Using rigid-ion Morse in LAMMPS, we look for the biaxial strain in the (100) plane at which ZrO2 (P2_1/c) has a strain normal to the plane of -1.14 %, give or take 0.10 %. The settings we can compute are limited to -1.6, -0.8, +0.8 and +1.6 %.

At +0.8 %, the first run gives -0.54 %. The value so far is too high. Since a crystal that is stretched in a plane usually gets thinner across it, the next setting to try is +1.6 %, which gave -1.07 %. That falls within the tolerance, which finishes the search after two runs.